The uniaxial stress of AlCuO2 (R-3m) is to be brought to 5.7 GPa, within 1.0 GPa, by choosing the strain along [0001] under uniaxial stress. The calculations use VASP 6.6.1 with PBEsol. Calculations can be done at -2, -1, +1 and +2 % and at no other setting.

The first run, at +2 %, gives 10.2 GPa. It is known that more stretching needs more tensile stress. With the current value too high, the search continues at +1 %, which yields 5.2 GPa. The run at +1 % gives 5.2 GPa, which meets the target. The search took two runs.